Finding the share of Si replaced by Ge at which ZrTiSi2 (Pmn2_1) reaches a chosen lattice parameter c

Problem: at which share of Si replaced by Ge does the lattice parameter c of ZrTiSi2 (Pmn2_1) reach 5.157 Å, within 0.002 Å? We answer this with PBEsol calculations in GPAW 26.7.0. Calculations are available only at the following settings: 0, 6.25, 12.5 and 25 %.

Starting at 12.5 %, the calculation yields 5.151 Å. Because the result is too low and one run gives no direction, we add a run at 6.25 %, which yields 5.147 Å. From a linear estimate based on the last two results, the target lies near 21.9 %. At 25 %, the closest setting, the result is 5.161 Å. No setting meets the target of 5.157 Å. Its value falls between the results for 12.5 % and 25 %, which are neighbours, but both miss it. Of the two, 25 % comes closest at 5.161 Å, and linear interpolation places the target at about 20.0 %.